Finding a target density among crystals with the cubic perovskite structure that contain oxygen

Which of 9 crystals with the cubic perovskite structure that contain oxygen has a density of 7.50 g/cm³, within 0.10 g/cm³? The density is calculated for one candidate at a time, with SevenNet-0 in SevenNet 0.13.0.

Known beforehand is the mean atomic mass of each candidate:

```
candidate  mean atomic mass (u)
CaTiO3                    27.19
BaTiO3                    46.64
CdTiO3                    41.65
YAlO3                     32.78
TaZnO3                    58.87
EuTiO3                    49.56
NdNiO3                    50.19
YScO3                     36.37
SrTiO3                    36.70
```

A rule from earlier results applies to crystals with the cubic perovskite structure that contain oxygen. Those with a higher mean atomic mass mostly have a higher density. So the mean atomic mass guides the choice.

1. The first candidate is BaTiO3. Its density comes out at 5.89 g/cm³.
2. The value is below the target. Next is TaZnO3, with a higher mean atomic mass of 58.87 u. It gives 7.65 g/cm³.
3. That is too high. So a crystal with a lower mean atomic mass comes next: NdNiO3, whose mean atomic mass is 50.19 u. It gives 7.49 g/cm³.

That is close enough to 7.50 g/cm³. The search ends after three runs.